The density is calculated with LDA in SIESTA 5.4.2 for one candidate at a time, until one of 10 crystals of space group I-4m2 gives 3.369 g/cm³ within 0.100 g/cm³. Known values of the mean atomic mass for all candidates are as follows.

```json
[
  {"candidate": "GaInGeTe4", "mean atomic mass (u)": 109.7},
  {"candidate": "Cd3Hg2S5", "mean atomic mass (u)": 89.9},
  {"candidate": "ZnCd2Se3", "mean atomic mass (u)": 87.9},
  {"candidate": "Cd3Hg2Te5", "mean atomic mass (u)": 137.6},
  {"candidate": "MgScSe2I", "mean atomic mass (u)": 70.8},
  {"candidate": "Hg5Te3Se2", "mean atomic mass (u)": 154.4},
  {"candidate": "GeBi2Te2Se2", "mean atomic mass (u)": 129.1},
  {"candidate": "Al3As2P", "mean atomic mass (u)": 43.6},
  {"candidate": "RbMn2AsSe", "mean atomic mass (u)": 69.8},
  {"candidate": "Cd3Hg2Se5", "mean atomic mass (u)": 113.3}
]
```

The choice is guided by a trend seen in earlier results for crystals of space group I-4m2: the mean atomic mass and the density mostly rise together.

First, Cd3Hg2Te5 is calculated. Its density is 6.839 g/cm³. Since the value is too high, Al3As2P is calculated next for its lower mean atomic mass of 43.6 u. The result is 3.336 g/cm³. The search among the crystals ends here, since this one fulfils the condition.